Which pressure gives CaCO3 (Ama2) a band gap of 4.462 eV, within 0.020 eV? Runs with PBEsol in GPAW settle it. Structures had been relaxed with PBE before these calculations. Runs are possible only at the following settings: 0, 2.5, 5 and 10 GPa.

Starting at 0 GPa gives 4.542 eV.

Starting at the extreme setting left a value that is too high. Every remaining setting lies on one side. The next run uses 2.5 GPa and gives 4.472 eV. This meets the target of 4.462 eV within the tolerance, and the search ends after two runs.